# Candidates for a target formation energy among crystals that contain titanium

Question: which of 11 crystals that contain titanium has a formation energy of -0.52 eV/atom, within 0.08 eV/atom? The formation energy is calculated with OFR2 in VASP, one candidate at a time. For each candidate, the mean nearest-neighbour distance from earlier calculations is as follows.

| candidate | mean nearest-neighbour distance (Å) |
|---|---|
| Ti2Nb (Cmcm) | 2.756 |
| Zr2TiZn (P4/mmm) | 2.931 |
| TiAlAu (half-Heusler) | 2.614 |
| Ti4PdPt3Ge4 (P-43m) | 2.556 |
| Ti2AlC (R-3m) | 2.296 |
| Hf2TiMoN2 (Amm2) | 2.090 |
| TiGeN2O (Cc) | 1.804 |
| Ba2TiSnO6 (Fm-3m) | 2.162 |
| TiTa2W (Heusler) | 2.796 |
| Ti3PO2 (P-3m1) | 2.203 |
| TiAl3 (Cu3Au type) | 2.788 |

The selection uses a trend seen in earlier results for crystals that contain titanium: a larger mean nearest-neighbour distance mostly comes with a higher formation energy.

First, Ba2TiSnO6 is calculated, giving -2.82 eV/atom.

Too low. Moving to a larger mean nearest-neighbour distance, Zr2TiZn (2.931 Å) is calculated next and gives -0.12 eV/atom.

A straight line through the last two results puts the target at a mean nearest-neighbour distance of about 2.817 Å. Of the remaining candidates, TiTa2W comes nearest (2.796 Å). It gives -0.01 eV/atom.

Contrary to the rule, TiTa2W lies further from the target than the previous candidate, so the mean nearest-neighbour distance does not determine the result alone. Since the result exceeds the target, the search turns to TiAlAu, whose mean nearest-neighbour distance is smaller, at 2.614 Å. Its result is -0.50 eV/atom.

This crystal satisfies the tolerance for the target value -0.52 eV/atom, which ends the search after four runs.